The density of states near the Fermi level of Ta2N (CdI2 type) is to be brought to 0.644 states/eV per atom, within 0.010 states/eV per atom, by choice of the thickness of a film with (10-10) faces. Runs at several settings are calculated with PBE in VASP 6.6.1. Runs may be carried out at 5.4, 8.1, 10.8 and 13.4 Å, and at no other settings.

At 10.8 Å, a value of 0.608 states/eV per atom is found in the first run. Too low a value is found, but one run does not show the direction. A second run at 8.1 Å gives 0.641 states/eV per atom. The target of 0.644 states/eV per atom is reached within the tolerance. No further settings were tried.